**Searching crystals of space group P4/mmm for a wanted longitudinal speed of sound**

Target: a longitudinal speed of sound of 3.618 km/s, within 0.100 km/s, among 13 crystals of space group P4/mmm. Each candidate is calculated separately with SevenNet-l3i5 in SevenNet.

The table lists the volume per atom of each candidate, known from previous calculations.

```json
[
  {"candidate": "Ba2TiNbO6", "volume per atom (Å³)": 13.78},
  {"candidate": "BaCaHf2O6", "volume per atom (Å³)": 14.32},
  {"candidate": "Co2NiRuSi8", "volume per atom (Å³)": 13.46},
  {"candidate": "LaScAl2O6", "volume per atom (Å³)": 10.35},
  {"candidate": "Al4CuAg", "volume per atom (Å³)": 17.89},
  {"candidate": "La3TiAl2O9", "volume per atom (Å³)": 11.56},
  {"candidate": "CuIr", "volume per atom (Å³)": 13.58},
  {"candidate": "MnFeCo6", "volume per atom (Å³)": 10.73},
  {"candidate": "HfFe2W", "volume per atom (Å³)": 14.62},
  {"candidate": "GeSnTe2", "volume per atom (Å³)": 30.21},
  {"candidate": "Ba2ScSbO6", "volume per atom (Å³)": 14.49},
  {"candidate": "NiMo", "volume per atom (Å³)": 13.17},
  {"candidate": "Rb2Hf2O5", "volume per atom (Å³)": 16.81}
]
```

Past results on crystals of space group P4/mmm point one way. A larger volume per atom usually comes with a lower longitudinal speed of sound, and that helps decide what to try.

The first run is for Ba2ScSbO6: 6.160 km/s.

Too high. Going to a larger volume per atom, I picked Al4CuAg (17.89 Å³), which gives 5.280 km/s.

The result is above the target, so the next candidate should have a larger volume per atom. GeSnTe2 has 30.21 Å³ and comes out at 3.673 km/s.

This crystal fits the target of 3.618 km/s. The search ends here.